# Finding the biaxial strain in the (100) plane that gives Al4Ni3 (C2/m) a target in-plane stress

The in-plane stress of Al4Ni3 (C2/m) should come to -1.546 GPa, within 0.300 GPa. Runs with PBEsol in VASP search for the biaxial strain in the (100) plane that gives it. Calculations can be done at -2.4, -1.2, +1.2 and +2.4 % and at no other settings.

At +2.4 %, the first run gives 2.339 GPa. The value so far is too high. Since more stretching needs more tensile stress, the next run uses +1.2 %, which gives 1.262 GPa. A straight line through the last two runs reaches the target at about -1.9 %. The nearest available setting, -2.4 %, gives -3.789 GPa. Drawing a straight line through the last two results puts the target near -0.8 %. The closest available setting is -1.2 %, which gives -1.571 GPa. With this result inside the tolerance, the search is complete.